Among 14 crystals of three elements, one is sought whose minimum direct gap equals 3.5 eV within 0.2 eV. The candidates are calculated one after the other with HSE06 in VASP. The crystal structures had been relaxed with LDA before these calculations.

The table below lists the mean atomic mass of each candidate, which is already known.

| candidate | structure | mean atomic mass (u) |
|---|---|---|
| ZrTiO4 | Pc | 33.8 |
| GaInAs2 | P-4m2 | 83.6 |
| Li8SiO6 | P6_3cm | 12.0 |
| AlGa4As5 | R3m | 68.0 |
| ZrTiO4 | Cmmm | 33.8 |
| TiSnO4 | Cmmm | 38.4 |
| ZrSnO4 | Cmmm | 45.7 |
| ScAlN2 | R-3m | 25.0 |
| ScInN2 | P4/mmm | 46.9 |
| Si2GeO6 | C222 | 25.0 |
| La2SO2 | P-3m1 | 68.4 |
| Y2SO2 | P-3m1 | 48.4 |
| Si5GeN8 | Pm | 23.2 |
| HfSnO4 | Cmmm | 60.2 |

The choice is guided by earlier results for crystals of three elements: where the mean atomic mass is higher, the minimum direct gap mostly takes a smaller value.

The search begins with ZrTiO4 (Cmmm). Its minimum direct gap is calculated to be 3.9 eV. The value is too high. Taking TiSnO4 next, whose mean atomic mass is 38.4 u and thus higher, gives 3.5 eV. This lies within the tolerance, and the crystal is accordingly the one sought.